# Which of the crystals that contain germanium reaches the wanted band gap?

Which of 15 crystals that contain germanium has a band gap of 6.59 eV, within 0.20 eV? We calculate the band gap one candidate at a time with G0W0@r2SCAN in VASP. We relax the crystal structures with r2SCAN before these calculations. We already know the mean atomic mass of all candidates, as the following table shows.

| candidate | structure | mean atomic mass (u) |
|---|---|---|
| Hf2GeN4 | P-3m1 | 69.38 |
| Ag4SiGeS6 | P1 | 60.38 |
| Hf3GeO8 | Pmmm | 61.34 |
| Ge4PbO9 | C2 | 45.84 |
| Ga2GeSe | I-42d | 72.76 |
| GeC | wurtzite | 42.32 |
| Li8GeSnO8 | Amm2 | 20.83 |
| Hf3GeO8 | Cmmm | 61.34 |
| GeO2 | P3_121 | 34.88 |
| BeCu2GeTe2Se2 | C2 | 77.73 |
| Li2GeF6 | P321 | 22.28 |
| Si4Ge | C2/m | 36.99 |
| Ge3Se4O2 | P1 | 62.86 |
| Si3GeO8 | Cmmm | 23.74 |
| Si2GeSn3N8 | Cm | 42.64 |

For crystals that contain germanium, earlier results show that the band gap mostly falls as the mean atomic mass rises, with a higher mean atomic mass giving a smaller band gap. This steers the search.

Our first calculation, for Si3GeO8, yields a band gap of 7.20 eV. The result is too high, so we move to a crystal with a higher mean atomic mass: GeO2, with 34.88 u. It gives 6.51 eV. With this result the crystal matches 6.59 eV, and the search stops after two runs.